The aim here is to find the share of O replaced by S at which the mean nearest-neighbour distance of Ag2O (Pn-3m) equals 2.054 Å to within 0.007 Å. The calculations use LDA as implemented in SIESTA 5.4.2. Calculations are available only at 0, 25, 50, 75 and 100 %.

The initial run is made at 50 % and gives 2.069 Å. The result lies above the target. To find out which way to move, a second run is made at 25 %, giving 2.051 Å.

With this result inside the tolerance, the search is complete. An interpolation between the calculated points puts exactly 2.054 Å at about 29.2 %.